At which strain along [001] under uniaxial stress does the mean nearest-neighbour distance of Si7Sn (P2_1/m) come to 2.405 Å, within 0.001 Å? Calculations with MACE-MPA-0 in MACE 0.3.16 answer this. The available settings are limited to -1.6, -0.8, 0, +0.8 and +1.6 %, and no runs are possible between or beyond them.

The search begins at −0.8 %. The result is 2.394 Å. With the result too low, the choice of the next setting follows from the fact that stretching a crystal usually moves its atoms apart. Running 0 % gives 2.398 Å. A straight line through the last two runs reaches the target at about +1.40 %. The nearest available setting is +1.6 %, which gives 2.405 Å. With this result inside the tolerance, the search for 2.405 Å is complete after three runs.